Reaching a target lattice parameter a in Mg2Cd2HgTe5 (C2) by adjusting the share of Te replaced by Se

The target is a lattice parameter a of 14.432 Å for Mg2Cd2HgTe5 (C2), with a tolerance of 0.050 Å. Runs with PBEsol in the unnamed plane-wave code are made at different values of the share of Te replaced by Se until it is met. No settings other than 0, 40, 60, 80 and 100 % can be run.

The first setting tried is 80 %. It gives 13.631 Å. The target lies above this value. A second run at 60 % is needed to see which way the value moves. It returns 13.843 Å. A linear estimate from the last two results points to about 4 %. The closest setting that can be used is 0 %. It yields 14.439 Å. With this value the target is reached within the tolerance. The search is complete.